We search 10 crystals that contain tungsten for a density of states near the Fermi level of 0.478 states/eV per atom within 0.030 states/eV per atom, calculating each candidate separately with rSCAN in GPAW 26.7.0. The crystal structures come from an earlier relaxation with r2SCAN. The following table gives the known mean atomic mass for all candidates.

```
candidate,structure,mean atomic mass (u)
TiTaW2,Pmmm,149.1
TiWSiC,R3m,68.0
TaVW2,Pmmm,149.9
Ti3WSi2Ge2,Pm,66.1
NbW,P4/nmm,138.4
ZrWSi2Ge2,C2,79.4
Zr3WSi2Ge2,Pm,82.4
WMoSi4,Cmmm,65.4
TaW,Cmmm,182.4
TaNbWMoN4,Pmm2,76.2
```

In earlier results, crystals that contain tungsten whose mean atomic mass is higher mostly show a density of states near the Fermi level that is higher. The choice of candidates relies on this.

TaVW2 comes first and gives a density of states near the Fermi level of 0.901 states/eV per atom. Since the value is too high, we move to a lower mean atomic mass and calculate Zr3WSi2Ge2 (82.4 u), which yields 0.481 states/eV per atom. This crystal meets the target, and the search ends.